The task is to find the strain along [100] under uniaxial stress at which OsP2 (Pnnm) has a volume per atom of 14.747 Å³, within 0.009 Å³. I use MACE-MPA-0 calculations in MACE for it. I can run the calculations at -2, -1, 0, +1 and +2 % and at no other settings.

I start at 0 % and get 14.834 Å³. The value so far is too high. Since stretching a crystal usually gives it more volume, I move to -1 %, which gives 14.789 Å³. Drawing a straight line through the last two results, I expect the target near -1.9 %. I run the nearest available setting, -2 %, and get 14.746 Å³. That result is close enough to 14.747 Å³, and the search ends after three runs.